### Selection from crystals of space group R32 by maximum zone-centre phonon frequency without LO shift

This search targets a maximum zone-centre phonon frequency without LO shift of 491.91 cm⁻¹, within 20.00 cm⁻¹, among 10 crystals of space group R32. Each candidate is calculated separately with MACE-MPA-0 in MACE 0.3.16. The table lists the mean nearest-neighbour distance for every candidate, taken from previous calculations.

```
candidate	mean nearest-neighbour distance (Å)
BaTiAl2O6	1.93
MgAl2SnO6	1.93
SrGeSe3	2.71
LiAgBi2O6	2.11
BaHfAl2O6	2.02
Ba2Au3Sb3O8	2.26
SrAl2PbO6	2.02
BaZrAl2O6	2.02
LaScIn2O6	2.12
KP2HO6	1.79
```

Earlier results for crystals of space group R32 show that a larger mean nearest-neighbour distance mostly goes with a lower maximum zone-centre phonon frequency without LO shift, which guides the choice of candidates.

Starting with SrAl2PbO6, we obtain a maximum zone-centre phonon frequency without LO shift of 677.56 cm⁻¹. Since the value lies above the target, we choose LaScIn2O6, a crystal with a larger mean nearest-neighbour distance (2.12 Å). It returns 608.89 cm⁻¹. A linear estimate from the last two results places the target near a mean nearest-neighbour distance of 2.29 Å. The closest remaining candidate, Ba2Au3Sb3O8 at 2.26 Å, yields 346.81 cm⁻¹. The search ends without a match. The results so far and the guiding rule place the wanted crystal at a mean nearest-neighbour distance between 2.12 Å and 2.26 Å, yet no untried candidate lies in that interval. The closest result, 608.89 cm⁻¹, belongs to LaScIn2O6.